# Target volume per atom for MnNi2Pt (Pmmm): a search over strain along [001] under uniaxial stress

The aim of this search is to find the strain along [001] under uniaxial stress at which the volume per atom of MnNi2Pt (Pmmm) reaches 12.693 Å³, within 0.004 Å³. Each setting is checked by a calculation with PET-OMat-S in UPET. The available settings are -1, -0.5, 0, +0.5 and +1 %, and runs at any other setting are not possible.

The initial run is made at 0 % and returns 12.702 Å³. It is known that stretching a crystal usually gives it more volume. With the value so far too high, the workflow continues on the side this indicates and calculates -1 %, which yields 12.658 Å³. Since the results at -1 % and 0 % bracket the target, the workflow continues at -0.5 %, which lies between them, and obtains 12.681 Å³. Because the results for the neighbouring settings -0.5 % and 0 % bracket the target of 12.693 Å³ without either lying within the tolerance, no setting is selected. The nearer one is 0 %, which gives 12.702 Å³. A straight line through both results meets the target at approximately -0.21 %.